I want to find the pressure at which Ni3Pt (Cu3Au type) has a volume per atom of 11.98 Å³, to within 0.02 Å³. The runs use PET-OMat-S in UPET. The calculations can be set up at 0, 2, 4 and 6 GPa, and at no other settings.

The first run, at 4 GPa, gives 11.88 Å³. The value so far is too low. Since pressure lowers the volume per atom, the next run moves to 2 GPa, which gives 11.99 Å³. The result is within the tolerance, so no further runs are needed. The search took two runs in total.